# The uniaxial stress of Ni4SiGe (Pmmn) as a function of strain along [010] under uniaxial stress

The aim is the strain along [010] under uniaxial stress that brings the uniaxial stress of Ni4SiGe (Pmmn) to 1.891 GPa within 0.400 GPa. The calculations use PBE in VASP. Calculations are available only at -1.6, -0.8, +0.8 and +1.6 %.

We begin at +1.6 %, which gives 3.689 GPa. The value so far is too high. Since more stretching needs more tensile stress, the next run used +0.8 %, which gave 1.930 GPa. The search ends at +0.8 %, where the result, 1.930 GPa, agrees with 1.891 GPa within the tolerance.